Which of 11 crystals of three elements has a maximum zone-centre phonon frequency without LO shift of 213.5 cm⁻¹, within 20.0 cm⁻¹? To find out, we calculate the maximum zone-centre phonon frequency without LO shift for one candidate after another with r2SCAN in the unnamed code.

The table below collects the volume per atom for every candidate, taken from earlier calculations.

```
candidate          volume per atom (Å³)
TaAl4W (P4/mmm)                    15.7
TiMoN (R3m)                        12.1
Cs2ZrBr6 (Fm-3m)                   36.9
BaCd2P2 (P-3m1)                    25.7
BaSrO4 (Cmmm)                      15.4
MnNiSn (P6_3/mmc)                  15.3
In5AsP4 (Imm2)                     26.3
ScAlO3 (R32)                       10.1
Y3ZnN (Pm-3m)                      21.6
HfNbC2 (R-3m)                      11.8
Ga6AsP5 (P3m1)                     20.7
```

The choice is guided by a pattern seen in earlier results for crystals of three elements: a larger volume per atom mostly comes with a lower maximum zone-centre phonon frequency without LO shift. Starting with BaSrO4, the maximum zone-centre phonon frequency without LO shift is 927.8 cm⁻¹. Because the result is too high, we choose Cs2ZrBr6 next, whose volume per atom of 36.9 Å³ is larger. Its value is 223.5 cm⁻¹. Since the result agrees with the target value, 213.5 cm⁻¹, within the tolerance, this is the crystal we wanted.